**Finding a crystal with a target shear modulus among crystals of space group R3m**

Which of 11 crystals of space group R3m has a shear modulus of 92 GPa, within 4 GPa? The shear modulus is computed one candidate at a time with PET-OMat-S in UPET 0.3.1. Previous calculations provide the mean nearest-neighbour distance for each candidate, listed below.

| candidate | mean nearest-neighbour distance (Å) |
|---|---|
| Hg5TeSeS3 | 2.637 |
| Li3Nb2Ir3B | 2.184 |
| HfTiC | 2.177 |
| HfSi4C5 | 1.926 |
| Be2Cd3S5 | 2.290 |
| GaIn4As3P2 | 2.582 |
| TaVMoC2 | 2.116 |
| Sc2AlGaN4 | 2.158 |
| AlGa2B2P5 | 2.146 |
| CoRu3Mo3 | 2.689 |
| Al2In3Sb4N | 2.588 |

The choice uses a trend from earlier results for crystals of space group R3m: where the mean nearest-neighbour distance is larger, the shear modulus is mostly lower.

First candidate Li3Nb2Ir3B, result 52 GPa. Fell short. Next, HfSi4C5, whose mean nearest-neighbour distance is smaller at 1.926 Å, gives 95 GPa. That is the one, so no further candidates need to be checked.